Among 13 crystals that contain oxygen, a crystal with a volume per atom of 13.05 Å³ ± 0.30 Å³ is sought. Candidates are calculated one by one with revPBE+D3(BJ) in VASP 6.6.1. The following table gives the mean atomic mass, known beforehand, for every candidate.

| candidate | structure | mean atomic mass (u) |
|---|---|---|
| HfO2 | P4_2/nmc | 70 |
| La2O3 | P-3m1 | 65 |
| CoO | rock salt | 37 |
| HgO | CsCl type | 108 |
| HfSiO4 | I4_1/amd | 45 |
| PbTiO3 | cubic perovskite | 61 |
| SnO2 | R-3m | 50 |
| BaTiO3 | P4mm | 47 |
| Sr3SnO | Pm-3m | 80 |
| CaO | rock salt | 28 |
| MgO | rock salt | 20 |
| SiO2 | P3_221 | 20 |
| CO2 | I-42d | 15 |

Trend for crystals that contain oxygen from earlier results: higher mean atomic mass, mostly larger volume per atom. The search follows this trend.

The search begins with CO2, for which the calculated volume per atom is 7.77 Å³. Since the result falls short of the target, the search turns to HfSiO4, whose mean atomic mass is higher, at 45 u. Its result is 10.80 Å³. By a linear estimate, the target corresponds to a mean atomic mass of roughly 67 u. Of those left, La2O3, at 65 u, is the closest and yields 16.20 Å³. A straight line through the last two results puts the target at a mean atomic mass of about 53 u. Of the remaining candidates, SnO2 comes nearest (50 u). It gives 12.77 Å³. This crystal satisfies the tolerance for the target value 13.05 Å³, which ends the search after four runs.